## Finding a given bulk modulus among crystals of four elements

The task is to find, among 12 crystals of four elements, one with a bulk modulus of 178 GPa, within 9 GPa. Candidates are calculated one by one with PET-OMAD-S in UPET. For each candidate, the mean nearest-neighbour distance is known from earlier calculations. The table shows these values.

| candidate | structure | mean nearest-neighbour distance (Å) |
|---|---|---|
| AlIn2As2N | Cm | 2.1838 |
| Zn2CdTeS2 | P3m1 | 2.4236 |
| Li2ScTaS4 | P2/m | 2.5144 |
| Ti4AlInC2 | P-6m2 | 2.3060 |
| HfVCN | R3m | 2.1347 |
| TaVWC2 | R3m | 2.1043 |
| YSc3InN5 | Cm | 2.2402 |
| Nb3VFe4Sb4 | P-43m | 2.5260 |
| CaZnSbF | P4/nmm | 2.5358 |
| V2AlGaO8 | P-1 | 1.7902 |
| Sc4AlInN6 | Cm | 2.1799 |
| Sr6TeCN2 | P4/mmm | 2.6954 |

The choice is guided by earlier results. For crystals of four elements, a larger mean nearest-neighbour distance mostly means a lower bulk modulus.

For the first candidate, TaVWC2, the bulk modulus is 271 GPa. Too high. Next comes Zn2CdTeS2, whose mean nearest-neighbour distance is larger at 2.4236 Å. Its result is 59 GPa. By a linear estimate, the target corresponds to a mean nearest-neighbour distance of about 2.2444 Å. Among those left, YSc3InN5 (2.2402 Å) is closest. The calculation gives 185 GPa. This is within the tolerance. The search is complete.